The question here is which of 10 crystals that contain germanium has a formation energy of −2.334 eV/atom, to within 0.060 eV/atom. I calculated the formation energy of the candidates one after another with AM05, using SIESTA. For all candidates the mean atomic mass is available beforehand. I list it in the following table.

```
candidate         mean atomic mass (u)
InAg9GeBi (P3m1)                 113.9
GeSn3O8 (R3m)                     46.4
Ni3PtSi2Ge2 (Pm)                  71.6
Si4Ge5Sn (I-4)                    59.4
Cd2GeSnO6 (R3)                    51.2
NiPd3Si2Ge2 (Pm)                  72.4
SiGe (R3m)                        50.4
GeSnO4 (Pnc2)                     42.6
SiGe4Pb3 (P-43m)                 117.5
Ti2GeSnO8 (Pmmm)                  34.6
```

Within crystals that contain germanium, earlier calculations show that the formation energy mostly rises together with the mean atomic mass, such that a higher mean atomic mass means a higher formation energy. The search followed this trend.

The search opened with SiGe, which yielded 0.018 eV/atom. That is too high. Moving to a lower mean atomic mass, I calculated Ti2GeSnO8, whose mean atomic mass is 34.6 u, and found −2.374 eV/atom. The crystal thus meets the criterion, and the search was complete after two runs.